Calculations with PBE, run in SIESTA 5.4.2, are used to locate the biaxial strain in the (110) plane at which the density of Al4CuRu (P4/mmm) comes to 4.48 g/cm³, with a tolerance of 0.01 g/cm³. Calculations are available at -1.5, -0.75, 0, +0.75 and +1.5 % and at no other settings.

The first run, at +0.75 %, gives 4.38 g/cm³. With the current result too low, the next step follows from the fact that stretching a crystal usually lowers its density. That step is 0 %, and its value is 4.41 g/cm³. Fitting a straight line to the last two runs gives an estimate of about -1.75 % for the target. With -1.5 % as the nearest available setting, the result is 4.48 g/cm³. Here the result agrees with the target of 4.48 g/cm³ to within the tolerance, and the search closes after three runs.

The complete sequence of runs, as carried out, is summarised in the following table.

\begin{tabular}{lr}
\hline
strain (\%) & density (g/cm³) \\
\hline
0.75 & 4.38 \\
0 & 4.41 \\
-1.5 & 4.48 \\
\hline
\end{tabular}